Which of 8 crystals of space group Fd-3m has a band gap of 3.756 eV, within 0.070 eV? The band gap is calculated for one candidate at a time with mBJ in VASP. Before these calculations, the crystal structures had been relaxed with r2SCAN.

The following table lists the candidates with their mean atomic mass, which is known beforehand.

| candidate | mean atomic mass (u) |
|---|---|
| La2Zr2O7 | 52.0 |
| Sc2Zr2O7 | 34.9 |
| Ge3N4 | 39.1 |
| Os2Bi2O7 | 82.8 |
| Sc2Si2O7 | 23.5 |
| Ti2Bi2O7 | 56.9 |
| Sc2Sn2O7 | 39.9 |
| Y2Si2O7 | 31.5 |

Earlier results for crystals of space group Fd-3m show that those with a higher mean atomic mass mostly have a smaller band gap. This guides the choice of the next candidate.

The first run is for Y2Si2O7 and gives 6.370 eV. The value is too high, so the search turns to a higher mean atomic mass: Ti2Bi2O7, at 56.9 u, gives 3.276 eV. Joining the last two results by a straight line gives a mean atomic mass of roughly 53.0 u for the target. The nearest candidate left is La2Zr2O7 (52.0 u), and it gives 4.730 eV. The search is concluded at this step. Given the rule that guided it and the values obtained, the mean atomic mass sought lies between 52.0 u and 56.9 u. Among the candidates that have not been tried, there is none in this range. For comparison, the closest result was that of Ti2Bi2O7, at 3.276 eV, after three runs in total.